Searching crystals that contain aluminium for a target maximum zone-centre phonon frequency without LO shift

The task is to find which of 10 crystals that contain aluminium has a maximum zone-centre phonon frequency without LO shift of 328.6 cm⁻¹, within 20.0 cm⁻¹. We calculate the maximum zone-centre phonon frequency without LO shift for one candidate at a time with PET-MAD-S 1.6 in UPET 0.3.1. The table below lists the volume per atom of each candidate, taken from earlier calculations.

| candidate | volume per atom (Å³) |
|---|---|
| Sr4AlSbO8 (C2/m) | 13.65 |
| LuAl2GaS6 (R3) | 19.08 |
| AlGa4Sb4P (Cm) | 27.07 |
| Li2AlCuN2 (Pmn2_1) | 9.34 |
| Li2AlRh (F-43m) | 13.21 |
| AlW2N (P6_3/mmc) | 12.57 |
| Sc4Al2InN7 (I4mm) | 10.73 |
| Al4Sb3P (P-4m2) | 27.05 |
| AlGaIn4P6 (Cm) | 23.82 |
| CsAlH4 (Cmc2_1) | 16.43 |

The choice is guided by what earlier results show for crystals that contain aluminium: where the volume per atom is larger, the maximum zone-centre phonon frequency without LO shift is mostly lower.

1. First we calculate CsAlH4 and get 1853.3 cm⁻¹.
2. That is too high, so we move to a crystal with a larger volume per atom: AlGa4Sb4P, at 27.07 Å³. It gives 330.5 cm⁻¹.

AlGa4Sb4P gives 330.5 cm⁻¹, close enough to 328.6 cm⁻¹, so we stop here after two runs.